## Locating a desired elastic constant C33 among crystals that contain carbon

I searched 17 crystals that contain carbon for an elastic constant C33 of 477 GPa within 20 GPa. The elastic constant C33 of each candidate was computed individually with PBEsol in the unnamed plane-wave code.

Earlier calculations provide the following values of the formation energy for the candidates.

```
candidate,formation energy (eV/atom)
HfNbCN (P4/mmm),-1.231
Al4SeC2S (I-4),-0.492
TiSi5C6 (P3m1),-0.204
CrMoC2 (P4/mmm),0.105
Ta2NbCN2 (P-6m2),-1.007
Nb4WC2N3 (P-6m2),-0.909
Ti2MoCN2 (I4mm),-1.124
ZrHfAsC (P3m1),-0.872
VWPC (R3m),-0.388
Nb4CN3 (P4/mmm),-1.039
HfNbSiC (P4/mmm),-0.137
Fe6Ge2C (P-62m),-0.083
NbW2CN2 (P3m1),-0.569
TaNb4C2N3 (P-6m2),-0.910
HfMoC (R3m),-0.425
Si13C (R3),0.049
TaNb2CN2 (P3m1),-1.000
```

In earlier results for crystals that contain carbon, those with a higher formation energy mostly had a lower elastic constant C33. I relied on this when choosing the next candidate. A first calculation for Nb4WC2N3 gave 838 GPa. This is too high, so I turned to a crystal with a higher formation energy: TiSi5C6, whose formation energy is -0.204 eV/atom. It gave 482 GPa. This crystal is the one that was sought, and the search ended after two runs.